The task is to find the share of Ga replaced by Sc at which the mean nearest-neighbour distance of AlGa3In2N6 (Cm) reaches 1.961 Å, within 0.004 Å. We answer this with PBEsol calculations in VASP 6.6.1. In this workflow the setting can take the values 0, 33.3, 66.7 and 100 % and nothing in between.

The search begins with a run at 66.7 %, which gives 1.996 Å. Since the result is too high and a single point says nothing about the direction, we add a run at 100 %, which gives 2.035 Å. Fitting a straight line to the last two runs places the target at about 37 %. We take 33.3 %, the nearest available setting, which yields 1.973 Å.

We moved in the right direction but are not there yet. Going further, to 0 %, gives 1.959 Å. With that, the target is reached within the tolerance and the workflow stops. Exactly 1.961 Å would correspond to about 4.8 %, interpolated between the runs.